Which strain along [100] under uniaxial stress gives Hf2SiGeO8 (I-4) the wanted uniaxial stress

For Hf2SiGeO8 (I-4), the strain along [100] under uniaxial stress is varied until the uniaxial stress comes within 0.90 GPa of -9.74 GPa. All runs use PBEsol in Quantum ESPRESSO. Runs are available only at -3, -1.5, +1.5 and +3 %.

At +3 %, the first result is 9.21 GPa. So far the result is too high. Since more stretching needs more tensile stress, the search moves to +1.5 %. The value there is 4.66 GPa. A linear estimate from the last two runs puts the target near -3.2 %. The run is made at -3 %, the closest available setting. The result is -9.30 GPa. The search ends here, after three runs. The result is within the tolerance.